Setting the band gap of SnS2 (R-3m) through the strain along [1-100] under uniaxial stress

Calculations with r2SCAN+D3(BJ) in the unnamed plane-wave code are used to find at which strain along [1-100] under uniaxial stress the band gap of SnS2 (R-3m) comes to 1.467 eV, within 0.020 eV. The choice of setting is limited to 0, +1.5, +3 and +4.5 %.

The search begins at 0 %, which gives 1.708 eV. The starting setting was at the edge of the range, and its value is too high. So the search can only move one way. Next is +3 %, with a result of 1.455 eV. The result meets the target of 1.467 eV within the tolerance. The search ends after two runs. By interpolation, a value of exactly 1.467 eV corresponds to about +2.86 %.